This brief searches 8 crystals that contain calcium for one whose density of states near the Fermi level is 0.165 states/eV per atom, to within 0.010 states/eV per atom. Each candidate is calculated in turn with WC, using Elk 10.4.9. The crystal structures had been relaxed with PBEsol before these calculations.

The known values of the mean atomic mass for all candidates are as follows.

```
candidate,mean atomic mass (u)
SrCaHg2 (Heusler),132.2
CaSi2 (R-3m),32.1
CaGa2 (R-3m),59.8
CaNiCl3 (cubic perovskite),41.0
CaCu5 (P6/mmm),59.6
CaTl (CsCl type),122.2
CaNiH3 (cubic perovskite),20.4
CaGe2 (R-3m),61.8
```

Among crystals that contain calcium, a higher mean atomic mass mostly goes with a higher density of states near the Fermi level, according to earlier results. The search uses this to choose the next candidate.

The first candidate is SrCaHg2, and its density of states near the Fermi level comes out as 0.603 states/eV per atom.

The result lies above the target. The next candidate therefore has a lower mean atomic mass: CaNiH3, at 20.4 u, which gives 0.167 states/eV per atom.

The result is close enough to 0.165 states/eV per atom, so this crystal is the one the search was looking for.